**W3MoTe2S6 (Pm): matching a target mean nearest-neighbour distance through the share of S replaced by Se**

We searched for the share of S replaced by Se at which W3MoTe2S6 (Pm) had a mean nearest-neighbour distance of 2.4893 Å, allowing a deviation of 0.0050 Å. All runs used PET-OMat-S+D3(BJ) in UPET 0.3.1. We could only run calculations at 0, 16.7, 50, 83.3 and 100 %, so we limited the search to these settings.

We started at 0 % and got 2.4540 Å. We had started at one end of the range, and the result there was already too low. Because no setting lay further out on that side, the search could only continue in the other direction. The next run used 16.7 % and returned 2.4646 Å. Using a linear estimate from the last two runs, we expected the target at about 56 %. The run at 50 %, the nearest available setting, gave 2.4914 Å. This was within the tolerance, so the search stopped here.